The question is which of 8 crystals of space group P-6m2 that contain oxygen has a band gap of 3.25 eV, within 0.08 eV. The band gap is calculated for one candidate at a time with B3LYP in VASP. The structures used here come from an earlier relaxation with PBEsol. The candidates and their known mean atomic masses are listed below.

```json
[
  {"candidate": "KSrGeO3F", "mean atomic mass (u)": 38.0},
  {"candidate": "La2ScAlO6", "mean atomic mass (u)": 44.6},
  {"candidate": "KSrCO3F", "mean atomic mass (u)": 29.4},
  {"candidate": "ScAlIn2O6", "mean atomic mass (u)": 39.8},
  {"candidate": "ScAlBi2O6", "mean atomic mass (u)": 58.6},
  {"candidate": "LaScO3", "mean atomic mass (u)": 46.4},
  {"candidate": "Y2ScAlO6", "mean atomic mass (u)": 34.6},
  {"candidate": "KSrSiO3F", "mean atomic mass (u)": 31.7}
]
```

Among crystals of space group P-6m2 that contain oxygen, a higher mean atomic mass mostly goes with a smaller band gap. This rule comes from earlier results. It is used to pick the next candidate.

First, ScAlBi2O6 is calculated. It gives 2.80 eV. This is below the target. The next candidate should have a lower mean atomic mass. The choice is La2ScAlO6 (44.6 u), which gives 5.18 eV. The value is too high. The search moves to a higher mean atomic mass. For LaScO3, with 46.4 u, the result is 3.30 eV. This result meets the target of 3.25 eV. The search ends with this crystal.